The aim is a crystal with an ionisation energy of 5.15 eV, within 0.04 eV, chosen from 11 films that contain arsenic. Candidates are calculated one by one with PBE+D3 in CP2K. I should add that the structures themselves were relaxed earlier with PBE, not with the method used for these values. From earlier calculations I already know the band gap of each candidate:

| candidate | crystal structure | film | band gap (eV) |
|---|---|---|---|
| CuAgAs2S2(100) | Pmn2_1 | 3.9 Å | 0.35 |
| ZnSiAsP(11-20) | R3m | 3.9 Å | 0.50 |
| Al5Ga5In5Sb6As9(010) | – | 10 Å, Sb at the surface | 0.28 |
| Ga5SbAs2P2(11-20) | R3m | 8.1 Å | 1.01 |
| GaInAsP(010) | Cm | 10.3 Å | 1.07 |
| AlAs(110) | zinc blende | 10.1 Å | 0.82 |
| Ga2In2AsP3(11-20) | R3m | 8.2 Å | 1.32 |
| CaZn2As2(11-20) | P-3m1 | 6.3 Å | 0.60 |
| GaAs(10-10) | wurtzite | 10.6 Å | 0.84 |
| Al2Ga2InAs5(010) | Cm | 4.1 Å | 1.75 |
| AlGa3Bi2As2(010) | Cm | 10.8 Å | 0.44 |

Within films that contain arsenic, earlier results point to a trend: the band gap and the ionisation energy mostly increase together. I choose the next candidate with this in mind.

The first candidate is Ga2In2AsP3(11-20). It gives 5.24 eV. The result is too high. The next candidate should have a smaller band gap, so I take GaInAsP(010), with 1.07 eV, and obtain 5.16 eV. That meets the target 5.15 eV within the tolerance, so the search ends with this crystal.